There are 15 crystals of three elements to choose from. The aim is a band gap of 3.16 eV, within 0.10 eV. Candidates are calculated one after the other with r2SCAN in Quantum ESPRESSO 7.5. A prior relaxation with PBEsol provided the crystal structures. The mean atomic mass requires no new calculation. The table shows it for every candidate.

```
candidate  structure  mean atomic mass (u)
NbVN2          P-3m1                 42.97
Mo2S3O3         C2/m                 42.01
Au5Br2Cl3       Immm                125.10
Mn2FeCo         Immm                 56.16
RuSO          Pmn2_1                 49.71
CaZnO2          Cmmm                 34.36
W2S3O3          Cmmm                 63.98
KNbS3           Amm2                 45.64
NbVN2          P-6m2                 42.97
TiCo4Mo        F-43m                 63.26
MgHg3S4           Pm                 94.29
ZrTiO4          P2_1                 33.85
NaZnP         P4/nmm                 39.78
ScAlO3           R32                 23.99
MgZn5O6           C2                 37.27
```

We draw on earlier results for crystals of three elements. In these, a higher mean atomic mass usually comes with a smaller band gap. The search is guided accordingly.

1. A first calculation, for NaZnP, gives a band gap of 1.29 eV.
2. Too low. We move to a lower mean atomic mass and select ScAlO3, with 23.99 u. There the value is 5.11 eV.
3. A straight line through the last two results puts the target at a mean atomic mass of about 32.05 u. Of the remaining candidates, ZrTiO4 comes nearest, at 33.85 u. It gives 3.10 eV.

The search is complete after three runs. This is the crystal sought.